Which of 11 crystals that contain oxygen has a mean nearest-neighbour distance of 2.120 Å, within 0.020 Å? I calculated the mean nearest-neighbour distance with MACE-MPA-0+D3(BJ) in MACE, one candidate at a time.

I already had the mean atomic mass for each candidate, as given below.

\begin{tabular}{lr}
\hline
candidate & mean atomic mass (u) \\
\hline
BaSrZrSnO6 (P4/mmm) & 53.09 \\
ZrHfSeO3 (Pmm2) & 66.11 \\
LaSbO4 (Pbcn) & 54.11 \\
In2Ge2O7 (C2/m) & 44.26 \\
Mg2Zn3O5 (I-4m2) & 32.47 \\
BaSrHf2O6 (I-42m) & 67.79 \\
Ca2ScNbO6 (P4/mmm) & 31.40 \\
ZrHf2TiO8 (Pmmm) & 52.01 \\
MgBi2O6 (P4\_2/mnm) & 59.81 \\
BaSrHf2O6 (Cmcm) & 67.79 \\
Y2Si2O7 (P2\_1/m) & 31.45 \\
\hline
\end{tabular}

I relied on a trend seen in earlier results for crystals that contain oxygen: where the mean atomic mass is higher, the mean nearest-neighbour distance is mostly larger as well.

I started with BaSrHf2O6 (I-42m), which gives 2.214 Å. Too high, so I looked for a lower mean atomic mass and took MgBi2O6 (59.81 u). The result is 2.091 Å. The result lies below the target, so the next candidate was ZrHfSeO3, with a higher mean atomic mass of 66.11 u. Its result is 2.126 Å. This crystal meets the target of 2.120 Å, and I ended the search here.